Determination of the strain along [001] under uniaxial stress that yields a target Fermi velocity in Zn2PbBi (Pm)

This study seeks the strain along [001] under uniaxial stress that brings the Fermi velocity of Zn2PbBi (Pm) to 9.988 ×10⁵ m/s, within 0.005 ×10⁵ m/s, by means of LAK calculations with VASP 6.6.1. Structural relaxation preceded the present calculations and was carried out with PBE. In the present work, only the settings -1.6, -0.8, 0, +0.8 and +1.6 % were accessible to calculation.

An initial calculation at +0.8 % yields 9.962 ×10⁵ m/s. This value is too low, and since a single run does not indicate the direction of change, a second run is made at −0.8 %. It gives 10.018 ×10⁵ m/s. A linear estimate from the last two runs gives about +0.06 %. The nearest setting that can be used is 0 %, yielding 9.991 ×10⁵ m/s. This value lies within the tolerance, and the search therefore ends after three runs.